# Finding the pressure for a set lattice parameter c in GePbC2 (P3m1)

At which pressure does the lattice parameter c of GePbC2 (P3m1) come to 25.8123 Å, within 0.0200 Å? Calculations with r2SCAN+rVV10 in VASP answer this. Only the settings 0, 1, 2 and 4 GPa are available for this search.

The search begins at 1 GPa, which yields 25.9007 Å. The current value is too high. It is known that pressure usually shortens the lattice parameters. This points the search to 2 GPa, and the run there gives 25.7998 Å. The run at 2 GPa meets the target of 25.8123 Å with 25.7998 Å, after two runs in all.